# Finding the pressure at which InP (zinc blende) reaches a given width of the top valence band

Exercise: at which pressure does the width of the top valence band of InP (zinc blende) reach 2.96 eV, within 0.02 eV? We answer this with r2SCAN calculations in the unnamed plane-wave code. Consider only -2, -1, 0, 0.9, 2.1, 4.5, 7, 9, 15, 22.5 and 30 GPa, since runs at any other setting are not possible here.

Start with 15 GPa. The result is 3.67 eV.

Too high. To learn which way to move, a second run follows at 22.5 GPa, giving 3.95 eV.

Drawing a straight line through the last two results puts the target near -4.02 GPa. The closest setting available is -2 GPa. It gives 2.76 eV.

A straight line through the last two runs reaches the target at about 2.12 GPa. The nearest available setting is 2.1 GPa, which gives 3.03 eV.

From the last two runs, a linear estimate gives 1.04 GPa. The run at the nearest setting, 0.9 GPa, yields 2.95 eV.

The value is accepted. In total, five runs were made.